**Finding the pressure that gives NaBr (rock salt) a target density**

At which pressure does the density of NaBr (rock salt) come to 3.489 g/cm³, within 0.030 g/cm³? To answer this, r2SCAN calculations are run in VASP at several settings. Only the settings 0, 1.5, 3 and 6 GPa can be computed.

The starting point is 0 GPa, and the result there is 3.274 g/cm³. So far the value is too low. It is known that pressure raises the density, and this points to 3 GPa as the next setting. The run there returns 3.635 g/cm³. A linear estimate from the last two results places the target near 1.8 GPa. The next run is therefore at 1.5 GPa, the closest setting available, and it gives 3.472 g/cm³. That is close enough to the target of 3.489 g/cm³, and the search stops after three runs.

For reference, the following table gives each run in sequence, as it was performed.

```
pressure (GPa)  density (g/cm³)
0                         3.274
3                         3.635
1.5                       3.472
```